For InBSbN (P3m1), we seek the biaxial strain in the (11-20) plane at which the density comes to 5.98 g/cm³ within 0.01 g/cm³, using PBE calculations in the unnamed code. Calculations are available only at -0.75, 0, +0.75 and +1.5 %, so the answer must be chosen from these settings.

The search begins at +0.75 % with a value of 6.05 g/cm³.

It is known that stretching a crystal usually lowers its density. The present value is too high, so the search moves to +1.5 % and obtains 5.98 g/cm³.

The result is within the tolerance, which ends the search after two runs.